**Finding the biaxial strain in the (0001) plane that gives Zr2MoN3 (P-3m1) a chosen strain normal to the plane**

At what biaxial strain in the (0001) plane does the strain normal to the plane of Zr2MoN3 (P-3m1) come to 2.4 %, give or take 0.2 %? This search answers the question with PBEsol calculations run in VASP. Runs are available at -2, -1, +1 and +2 % and at no other settings.

The search opens with a run at +2 %, which gives -2.3 %. The value obtained so far is too low. Since a crystal that is stretched in a plane usually gets thinner across it, the next run uses +1 %, which gives -1.2 %. The linear estimate from the last two runs is about -2.3 %. The nearest setting we can use is -2 %, and it gives 2.4 %. With this result inside the tolerance, we stop after three runs.